Which of 10 crystals of space group I4mm has a mean nearest-neighbour distance of 2.030 Å, within 0.020 Å? The mean nearest-neighbour distance is calculated for one candidate at a time, with LDA in VASP.

Known mean atomic mass of each candidate:

| candidate | mean atomic mass (u) |
|---|---|
| SrPdGe3 | 82.4 |
| Zr2TiSnPb4O12 | 68.5 |
| WMoO5 | 51.4 |
| BaHf2PbO6 | 79.8 |
| CaVPbO4 | 51.7 |
| ZnCd4Te2S3 | 86.6 |
| YSc2Al2N5 | 30.3 |
| LaIrGe3 | 109.8 |
| In4Bi3Sb | 151.0 |
| WSiGe | 94.9 |

Known trend for crystals of space group I4mm: mean atomic mass and mean nearest-neighbour distance mostly rise together. The choice of candidates follows this. Candidate 1 is BaHf2PbO6. The calculated mean nearest-neighbour distance is 2.162 Å. That is too high. Next comes a crystal with a lower mean atomic mass: Zr2TiSnPb4O12, at 68.5 u. It gives 2.076 Å. By a straight line through the last two points, the target lies at a mean atomic mass of about 62.5 u. The next pick is CaVPbO4 (51.7 u), which gives 2.037 Å. The target was 2.030 Å. This crystal meets it. No further candidates are needed.